Target: a mean nearest-neighbour distance of 1.7511 Å, within 0.0200 Å. Candidates: 10 crystals that contain oxygen. Each is calculated in turn with PW91 in SIESTA.

Known mean atomic mass for each candidate:

\begin{tabular}{lr}
\hline
candidate & mean atomic mass (u) \\
\hline
Na2TaNbO6 (R3) & 41.58 \\
WBrO2 (P4/mmm) & 73.94 \\
BaSrTi2O6 (P4mm) & 41.67 \\
TiZnO3 (C2/m) & 32.25 \\
SrSc2PbO6 (P4/mmm) & 48.07 \\
Li4H3ClO3 (P2\_1/m) & 10.38 \\
Lu2O3 (P-3m1) & 79.59 \\
V3GaO6 (R3) & 31.85 \\
AlAgPt3O8 (R3m) & 65.24 \\
NaLiTaNbO6 (R3) & 39.98 \\
\hline
\end{tabular}

The choice follows a trend seen in earlier results for crystals that contain oxygen. There, a higher mean atomic mass mostly means a larger mean nearest-neighbour distance.

The search starts with WBrO2. The result is 2.0883 Å. The result is above the target. BaSrTi2O6 has a lower mean atomic mass (41.67 u) and is tried next. It gives 2.0922 Å. BaSrTi2O6 goes against the rule of thumb. Its result is further from the target. The mean atomic mass alone does not decide. The search continues. Since we are above the target, the next candidate should have a lower mean atomic mass. We choose Li4H3ClO3, whose mean atomic mass is 10.38 u, and get 1.4774 Å. Linear estimate: a mean atomic mass of about 24.31 u. Nearest remaining candidate: V3GaO6, with 31.85 u. Result: 1.7605 Å. This crystal meets the target. Done.